Worked example: choosing among crystals of two elements by longitudinal speed of sound

The task is to pick from 10 crystals of two elements the one whose longitudinal speed of sound comes within 0.10 km/s of 5.51 km/s. Calculations with PBEsol in VASP are run for one candidate at a time.

We start from what earlier calculations have already established, namely the mean nearest-neighbour distance of each candidate, given in the table that follows.

```
candidate   structure  mean nearest-neighbour distance (Å)
Ni7Si4          P-6m2                               2.2886
LiF         rock salt                               2.0015
SnS         rock salt                               2.8702
MgS         NiAs type                               2.5940
NiRu5           P-6m2                               2.5797
IrW              Pmma                               2.7140
ScIr3      Cu3Au type                               2.7573
TiPd3      Cu3Au type                               2.7336
Pd3Ir      Cu3Au type                               2.7274
GdAg        CsCl type                               3.1273
```

For crystals of two elements, earlier results indicate that mean nearest-neighbour distance and longitudinal speed of sound mostly run against each other. A larger mean nearest-neighbour distance tends to mean a smaller value of longitudinal speed of sound, and we let this steer the search.

The search opens with GdAg, whose longitudinal speed of sound is 3.32 km/s. That falls short, so we pick a candidate with a smaller mean nearest-neighbour distance, namely MgS (2.5940 Å), which yields 7.23 km/s. The straight line through the two latest results meets the target at a mean nearest-neighbour distance of about 2.8286 Å. Among the remaining crystals SnS, with 2.8702 Å, is closest, and its result is 4.46 km/s. A straight line through the last two results puts the target at a mean nearest-neighbour distance of about 2.7655 Å. Of the candidates left, ScIr3 comes nearest with 2.7573 Å, and it gives 5.05 km/s. If the last two results are joined by a straight line, the target falls at a mean nearest-neighbour distance of about 2.6693 Å. The remaining candidate closest to this is IrW, with 2.7140 Å, and we find 5.50 km/s. We have therefore found the crystal we were looking for, after five runs in total.